## Searching crystals of space group Amm2 that contain ruthenium for a target formation energy

We search 9 crystals of space group Amm2 that contain ruthenium for a formation energy of -0.23 eV/atom, with a tolerance of 0.04 eV/atom. Candidates are calculated one by one using PBEsol in VASP. Earlier calculations give the mean nearest-neighbour distance for every candidate. These values are collected in the following table.

```
candidate    mean nearest-neighbour distance (Å)
PdRu3Si4                                   2.425
RuWO5                                      1.880
Ta2VRu3Si3                                 2.473
RuMo                                       2.667
Pt3Ru7                                     2.655
Zr3Ru2MoSi3                                2.565
Ti2Ru3MoSi3                                2.464
Al5Ru                                      2.645
Ni3Pd2RuSi3                                2.320
```

Among crystals of space group Amm2 that contain ruthenium, a larger mean nearest-neighbour distance has mostly gone with a higher formation energy in earlier results. The search uses this to choose candidates.

First we calculate Pt3Ru7: the formation energy is 0.04 eV/atom. This is too high, so the next candidate has a smaller mean nearest-neighbour distance: Zr3Ru2MoSi3, with 2.565 Å. It gives -0.92 eV/atom. Drawing a straight line through the last two results gives a mean nearest-neighbour distance of about 2.630 Å for the target. Next, then, is Al5Ru (2.645 Å), with -0.21 eV/atom. This is the crystal the search was looking for.